Which of 12 crystals of space group P2/m that contain iodine has a formation energy of -0.29 eV/atom, within 0.04 eV/atom? I calculated the formation energy with PBE+D3(BJ) in VASP 6.6.1, one candidate at a time. Earlier calculations already give the volume per atom of each candidate, and I have collected them in the table below.

| candidate | volume per atom (Å³) |
|---|---|
| MgPb3I8 | 39.8 |
| LaYGeI2 | 34.0 |
| NbBiP2I2 | 27.4 |
| ScNbP2I2 | 24.1 |
| NbInP2I2 | 25.9 |
| MnPbI2Cl2 | 31.5 |
| InAgI4 | 34.7 |
| SnPb3I8 | 41.8 |
| GaCuI4 | 30.3 |
| SnPbI4 | 41.0 |
| NbAlAs2I2 | 25.1 |
| NbGaP2I2 | 24.0 |

Among crystals of space group P2/m that contain iodine, earlier results suggest that a larger volume per atom mostly goes with a lower formation energy. That gave me a way to choose.

The search opens with MgPb3I8, whose formation energy turns out to be -1.03 eV/atom.

That is too low, so next comes a crystal with a smaller volume per atom: NbBiP2I2, with 27.4 Å³. It gives -0.03 eV/atom.

Drawing a straight line through the last two results, I expect the target near a volume per atom of 30.6 Å³. The closest candidate left is GaCuI4, at 30.3 Å³, which gives -0.54 eV/atom.

So the trail goes cold. The rule behind my search, read together with the values already in hand, points to a volume per atom somewhere from 27.4 Å³ to 30.3 Å³. None of the untried crystals has one there. Of everything I computed, GaCuI4 came nearest, with -0.54 eV/atom.